At which strain along [010] under uniaxial stress does the volume per atom of SnPbSeS (Pm) reach 26.77 Å³, within 0.01 Å³? Runs with rev-vdW-DF2 in VASP answer this. Runs are restricted to -2.25, -1.5, -0.75 and 0 %, and the search is confined to these settings.

The first run, at 0 %, gives 26.84 Å³.

It is known that stretching a crystal usually gives it more volume. Because the current value is too high, the next run used −1.5 % and obtained 26.77 Å³.

This is within the tolerance. The search is complete after two runs.